**Sr2ZrHfO6 (P4/mmm): finding the pressure that gives a chosen lattice parameter a**

We seek the pressure at which the lattice parameter a of Sr2ZrHfO6 (P4/mmm) comes to 4.0391 Å, within 0.0060 Å. Each run is a calculation with PET-OMat-S in UPET. The settings open to calculation are 0, 4, 8 and 16 GPa.

The search starts at 8 GPa, where the value is 4.0921 Å. The value so far is too high. It is known that pressure usually shortens the lattice parameters. The next setting is therefore 16 GPa, on the side this points to. It gives 4.0397 Å. The result falls within the tolerance around the target. The search is complete after two runs.